Among 16 films with (001) faces I want to find one with a surface energy of 0.437 J/m², within 0.100 J/m². The surface energy is computed with PBEsol in GPAW for one candidate after another. Earlier calculations give me the mean nearest-neighbour distance for each candidate, as follows.

```
candidate      crystal structure    film  mean nearest-neighbour distance (Å)
CoNi2Si6(001)               Immm   5.7 Å                                 2.31
VW2Si6(001)                 Immm   9.5 Å                                 2.54
Zn2C(001)               P4_2/mnm   4.9 Å                                 1.92
GeSnO4(001)               P2_1/c  10.2 Å                                 1.89
ZrSi2(001)                  Cmcm  11.0 Å                                 2.53
TiTa2Si6(001)               C222  13.1 Å                                 2.56
TaW3Si8(001)                C2/m  11.9 Å                                 2.56
YP(001)                rock salt   8.4 Å                                 2.76
MnAu2(001)                I4/mmm   4.3 Å                                 2.77
CoRuSi2(001)                P2_1   4.6 Å                                 2.34
AlAu2(001)                I4/mmm   4.4 Å                                 2.74
ScB12(001)                 Fm-3m   7.4 Å                                 1.73
CeTe(001)              rock salt   6.2 Å                                 3.13
SnTe2(001)                  Pa-3  11.2 Å                                 2.85
NiRuSi2(001)                P2_1  13.7 Å                                 2.36
Hf2TaC3(001)              I4/mmm  20.4 Å                                 2.23
```

Earlier results tell me that, for films with (001) faces, the surface energy mostly goes down when the mean nearest-neighbour distance goes up. This guides which candidate I try next.

My first choice is Zn2C(001), with a result of 1.745 J/m². Too high, then. I move to NiRuSi2(001), whose mean nearest-neighbour distance is larger at 2.36 Å, and get 2.117 J/m². With NiRuSi2(001) the value went the wrong way, contrary to the rule of thumb. Clearly the mean nearest-neighbour distance does not decide everything, and the search continues. Since the value lies above the target, I choose a crystal with a larger mean nearest-neighbour distance. This is CeTe(001) (3.13 Å), which gives 0.507 J/m². The result lies within the tolerance of the target, which makes this the crystal I wanted.